Using PBEsol in the unnamed plane-wave code, the volume per atom is calculated for one candidate after another, in order to find which of 11 crystals of three elements reaches 10.469 Å³ within 0.500 Å³. The table below lists the mean atomic mass of each candidate, which is already known.

| candidate | structure | mean atomic mass (u) |
|---|---|---|
| AlBi3O6 | Imm2 | 75.0 |
| Sc3GaN4 | C2/m | 32.6 |
| TaNbP2 | P-6 | 84.0 |
| Cd2HgTe3 | Imm2 | 134.7 |
| Ti3AlC | Pm-3m | 36.5 |
| Fe2Co3Ni3 | P-4m2 | 58.1 |
| In7Au4Sn | P-43m | 142.5 |
| ZrPd7As2 | I4/mmm | 98.6 |
| Ga2InC2 | I4/mmm | 55.7 |
| Si3As3N | P6_3/m | 46.1 |
| Cu2RhIr | P3m1 | 105.6 |

Earlier results for crystals of three elements show that those with a higher mean atomic mass mostly have a larger volume per atom. This guides the choice of candidates.

The first crystal calculated is In7Au4Sn, with a result of 23.408 Å³. To lower the result, the search moves to a lower mean atomic mass: AlBi3O6, with 75.0 u, gives 14.359 Å³. The last two results suggest, by a linear estimate, a mean atomic mass of about 46.0 u. Si3As3N is closest among those left, at 46.1 u. It yields 20.128 Å³. The result for Si3As3N moved away from the target, contrary to the rule of thumb. The mean atomic mass is therefore not all that determines the result. The search continues. As the value exceeds the target, the next candidate should have a lower mean atomic mass. This is Sc3GaN4, at 32.6 u, which gives 10.759 Å³. This crystal is therefore the one sought, and the search ends.